For Sn4TeSe3 (single layer), the biaxial strain in its plane is to be found at which the electron affinity equals 3.56 eV to within 0.01 eV. The question is answered by calculations with PBEsol, using GPAW 26.7.0. No settings other than 0, +0.75, +1.5 and +2.25 % were considered in the calculations.

A first run is made at 0 %. It gives 3.53 eV. A value that was too low was obtained in the first run, which used one of the two extreme settings. The remaining candidates all lay on one side, and +0.75 % was taken next. The result was 3.57 eV.

The deviation from the target is within the tolerance. The search was therefore closed. Interpolation between the runs places the exact value of 3.56 eV at about +0.563 %.